**Crystals of space group Pmm2: a search on mean nearest-neighbour distance**

We look for a crystal among 10 crystals of space group Pmm2 with a mean nearest-neighbour distance of 2.15 Å. A deviation of up to 0.02 Å is accepted. Each candidate is calculated separately with MACE at the MACE-MPA-0 level. We list the mean atomic mass of each candidate, which is already known.

```
candidate     mean atomic mass (u)
Al5GaAs6                     54.51
VWC2                         64.70
NiCu5Sn2                     76.73
SrZrTiPbO6                   52.99
Ir5Re3                      189.97
Ga6AsP5                      54.01
Co2AgIr                     104.49
AlGaIn2P4                    56.28
Nb3Co2Ni2Si5                 54.53
ZrHf2SnO8                    57.91
```

Earlier results for crystals of space group Pmm2 show a trend. Those with a higher mean atomic mass mostly have a larger mean nearest-neighbour distance. We use this to guide the choice. The search begins with SrZrTiPbO6, which gives 2.07 Å. This is too low. So we pick a crystal with a higher mean atomic mass: VWC2, at 64.70 u. It gives 2.14 Å. The result is close enough to the target. So this crystal is the one we wanted.